We look for the share of S replaced by Se that gives Cu2ZnSnS4 (I-4) a formation energy of -0.48 eV/atom, within 0.01 eV/atom, using PET-OMAD-S+D3(BJ) calculations in UPET 0.3.1. The available runs cover 0, 25, 50, 75 and 100 % and nothing in between.

The first run, at 100 %, gives -0.30 eV/atom.
An extreme setting was tried first, and the result was too high. The settings on the far side of it do not exist, so the search turns to 50 %. This run gives -0.42 eV/atom.
A linear estimate based on the last two runs lands at about 25 %, so the next run uses 25 %, the nearest available setting. It gives -0.48 eV/atom.
With the target reached within the tolerance, no further runs are needed. In total the search took three runs.

The following table collects each run described so far, from first to last.

\begin{tabular}{lr}
\hline
share replaced (\%) & formation energy (eV/atom) \\
\hline
100 & -0.30 \\
50 & -0.42 \\
25 & -0.48 \\
\hline
\end{tabular}